The elastic constant C44 of crystals of space group P3m1 and the search for a target value

Among 9 crystals of space group P3m1, which one has an elastic constant C44 of 125 GPa to within 4 GPa? We calculate the elastic constant C44 with PBEsol in Quantum ESPRESSO, taking one candidate at a time.

As a starting point, earlier calculations supply the mean nearest-neighbour distance of each candidate, summarised below.

| candidate | mean nearest-neighbour distance (Å) |
|---|---|
| Cd4TeS3 | 2.557 |
| Cd3TeSeS | 2.610 |
| Al2InN3 | 1.922 |
| MgSiSbN | 2.040 |
| GaBN2 | 1.651 |
| Al2BN3 | 1.722 |
| SiSnC2 | 1.972 |
| Cd2HgS3 | 2.530 |
| Hg6Te3Se2S | 2.684 |

We know from earlier results that, within crystals of space group P3m1, a larger mean nearest-neighbour distance usually comes with a lower elastic constant C44, and we let this guide the choice.

Our first calculation is for Cd4TeS3, and the result is 13 GPa. The result lies below the target, and we therefore turn to a crystal with a smaller mean nearest-neighbour distance: GaBN2, whose mean nearest-neighbour distance is 1.651 Å. It gives 125 GPa. This crystal therefore meets the target of 125 GPa within the tolerance, and the search ends after two runs.